Using GPAW 26.7.0 with HSE06@PBE, we search for the biaxial strain in the (001) plane that brings the minimum direct gap of ZnS (zinc blende) to 3.00 eV within 0.02 eV. These calculations start from structures relaxed with PBE. Calculations are available only at -2.4, -1.2, 0, +1.2 and +2.4 %.

At -2.4 %, the initial calculation yields 3.18 eV. The opening run at the edge of the range produced a value that is too high. With one side excluded, the search continues at -1.2 %, which yields 3.16 eV. The result moved toward the target without reaching it. A run further on, at 0 %, returns 3.15 eV. The change was in the right direction but too small. Moving further, to +1.2 %, yields 3.04 eV. Right direction, insufficient step: we continue to +2.4 % and obtain 2.93 eV. No available setting meets the tolerance. The target 3.00 eV falls between the results for +1.2 % and +2.4 %, of which +1.2 % comes closest at 3.04 eV, and a straight line between them reaches the target near +1.6 %.